# A target lattice parameter a among crystals of space group Fm-3m that contain chlorine

The aim is to find, among 14 crystals of space group Fm-3m that contain chlorine, one with a lattice parameter a of 10.357 Å to within 0.030 Å. Each candidate was calculated in turn with PBEsol in GPAW. The candidates with their known mean atomic mass:

| candidate | mean atomic mass (u) |
|---|---|
| Cs2CdHgCl6 | 79 |
| Cs2AgSbCl6 | 71 |
| Cs2TeCl6 | 67 |
| Cs2InAgCl6 | 70 |
| K2NaGaCl6 | 38 |
| Cs2TiCl6 | 58 |
| LuYCl6 | 60 |
| Ag2SnCl6 | 61 |
| K2MoCl6 | 43 |
| Cs2ZrCl6 | 63 |
| Cs2GeCl6 | 61 |
| Cs2GaCuCl6 | 61 |
| K2CuPbCl6 | 56 |
| Rb2SbCl6 | 56 |

For crystals of space group Fm-3m that contain chlorine, earlier results show that a higher mean atomic mass mostly goes with a larger lattice parameter a. The choice of candidate follows this.

We began with Cs2GaCuCl6, which gives 9.886 Å. Too low. A higher mean atomic mass should help, so Cs2CdHgCl6 (79 u) comes next, giving 10.474 Å. From the last two runs, a linear estimate points to a mean atomic mass of about 75 u. Cs2AgSbCl6, with 71 u, is closest among the rest and yields 10.562 Å. The rule of thumb fails for Cs2AgSbCl6, whose result moved away from the target. Clearly the mean atomic mass is not the whole story, and the search continues. Since the last value exceeds the target, a candidate with a lower mean atomic mass is chosen. Cs2ZrCl6 (63 u) gives 10.331 Å. That identifies the crystal sought, and no further candidates are needed.